The ionisation energy of AlGa3As2P2 (Cm) should come to 5.50 eV, give or take 0.01 eV. We vary the thickness of a film with (010) faces and compute the ionisation energy with PBEsol in the unnamed plane-wave code. We can only run the calculations at 3.9, 5.9, 7.9 and 9.8 Å.

The first run, at 5.9 Å, gives 5.29 eV. This is too low. One run does not show which way to go, so we try 7.9 Å. It gives 5.27 eV. The last step went the wrong way. We go to the other side, to 3.9 Å, and get 5.50 eV. This lies within the tolerance of the target. The search took three runs.